Here we search for the biaxial strain in the (010) plane that brings the minimum direct gap of Li3PO4 (Pnma) to 5.937 eV within 0.010 eV, using AM05 in VASP. Keep in mind that the structures were not relaxed with the same method: the relaxation was done with r2SCAN. The available settings are 0, +1, +2 and +3 %, and no others can be used for a run.

Our first calculation is at +3 %. It gives 5.843 eV. With the first run at one end of the range giving too low a value, the search can only continue toward the other end. The next step is +1 %, which yields 6.028 eV. The linear estimate from the two latest results is about +2.0 %. The closest setting to that is +2 %, which gives 5.935 eV. With this, we are within the tolerance of the target, and no further runs are needed.